**Which of the crystals that contain carbon reaches the wanted c-axis product of resistivity and mean free path?**

Our aim is a crystal with a c-axis product of resistivity and mean free path of 35.2 ×10⁻¹⁶ Ω m², within 0.8 ×10⁻¹⁶ Ω m², among 12 crystals that contain carbon. We calculate candidates one after the other with PBEsol in the unnamed plane-wave code.

For each candidate, the Fermi velocity is already known from earlier calculations:

```
candidate  structure  mean Fermi velocity (×10⁵ m/s)
VWCN             R3m                            4.61
ZrNbC2        P4/mmm                            6.70
TiMoC           P3m1                            2.06
TaWC2           P3m1                            3.71
TaVC            P3m1                            2.60
Hf2C       CdI2 type                            3.29
TaNbC2         P-4m2                            6.05
HfNbC2         P-6m2                            3.08
HfNbCN        P4/mmm                            8.01
TiWC            P3m1                            2.23
NbVCO           P3m1                            3.06
Nb2CN         P4/mmm                            8.34
```

The choice follows a trend from earlier results for crystals that contain carbon: where the Fermi velocity is higher, the c-axis product of resistivity and mean free path is mostly smaller.

We start with ZrNbC2, which gives 9.3 ×10⁻¹⁶ Ω m². Too low. We therefore turn to TiWC, whose Fermi velocity is lower at 2.23 ×10⁵ m/s, and obtain 35.7 ×10⁻¹⁶ Ω m². With this result the crystal matches 35.2 ×10⁻¹⁶ Ω m², and the search stops after two runs.